Selecting from crystals that contain tantalum by Debye temperature

Among 9 crystals that contain tantalum, we look for one with a Debye temperature of 298 K, within 10 K. The Debye temperature is calculated with PET-OMat-S using UPET 0.3.1, for one candidate after another.

Each candidate's volume per atom has been calculated before, and the values are summarised below.

| candidate | structure | volume per atom (Å³) |
|---|---|---|
| TaCoSi2 | Pmmm | 13.32 |
| TaCr2WN2 | P4mm | 11.00 |
| Ta3NbC2 | P3m1 | 14.04 |
| Ti3TaSi4Ge4 | C2 | 15.26 |
| TaMnB2 | Amm2 | 10.04 |
| Ta3Nb3C4N2 | C2 | 12.07 |
| TaNbMo2 | Pmmm | 16.91 |
| TaReW2 | F-43m | 16.29 |
| TaV2CrC4 | C2/m | 9.57 |

In earlier results for crystals that contain tantalum, the volume per atom and the Debye temperature have mostly moved in opposite directions, so that a larger volume per atom usually means a lower Debye temperature. We follow this pattern when choosing the next candidate.

The first candidate is TaMnB2, with a Debye temperature of 620 K. This is above the target. A larger volume per atom should help. TaReW2 has a volume per atom of 16.29 Å³, and its result is 354 K. Too high. TaNbMo2, with a larger volume per atom of 16.91 Å³, comes next. It yields 297 K. Since the result lies within the tolerance of the target, this is the crystal we were searching for.